The goal is to find the biaxial strain in the (001) plane that brings the minimum direct gap of Zr3N2O3 (Cmc2_1) to 2.80 eV, with a tolerance of 0.01 eV. Each run is a PBEsol calculation in VASP. In this exercise, calculations are limited to 0, +0.75, +1.5 and +2.25 %.

At 0 %, the first calculation gives 2.82 eV. With +1.5 %, the next run gives 2.77 eV. This is the only direction left, because the first run used the last setting at one end of the range and its value was too high. A straight line through the last two runs reaches the target at about +0.60 %. The nearest available setting is +0.75 %, which gives 2.80 eV. This lies within the tolerance of the target, so no further runs are needed.